**Search among crystals of space group Cmmm for a target net spin moment per atom**

Goal: find among 12 crystals of space group Cmmm a crystal whose net spin moment per atom is 1.83 μB, within 0.07 μB. Each candidate was calculated separately with PBEsol in Quantum ESPRESSO 7.5. The density of states near the Fermi level of each candidate was already known from earlier calculations and is listed below.

```
candidate  DOS within 0.2 eV of the Fermi level (states/eV per atom)
Fe2Co3Pt                                                       0.849
FeCuCl4                                                        0.670
MnCrF4                                                         0.355
FeWMoB2                                                        0.521
MnCrO4                                                         0.355
Mn2Zn2N                                                        0.739
FeNiF4                                                         0.635
VMnO4                                                          0.477
MnFePdPt                                                       0.950
Mn2Co2N                                                        0.725
Fe2CoRh                                                        0.887
Mn3Zn4Cu                                                       0.655
```

Earlier results for crystals of space group Cmmm showed that those with a higher density of states near the Fermi level mostly have a larger net spin moment per atom. This guided the choice of candidates.

A first calculation for MnCrO4 gave 0.15 μB. This was too low, so a crystal with a higher density of states near the Fermi level came next: Fe2Co3Pt, whose density of states near the Fermi level is 0.849 states/eV per atom. It gave 1.85 μB. The result was within the tolerance, and the search ended with this crystal.